This section finds the biaxial strain in the (010) plane giving OsAs2 (Pnnm) a density of 10.758 g/cm³, within 0.010 g/cm³, using PBE calculations in GPAW. Runs exist for 0, +0.5, +1 and +1.5 % only. Other settings are not covered.

Starting value: 10.839 g/cm³ at 0 %.

Value so far: too high. Physically, stretching a crystal usually lowers its density. The search therefore moves to +1 %, with the result 10.664 g/cm³.

The last two runs, joined by a straight line, give an estimate of +0.46 %. At +0.5 %, the nearest setting available, the result is 10.751 g/cm³.

This is within the tolerance, and the search ends.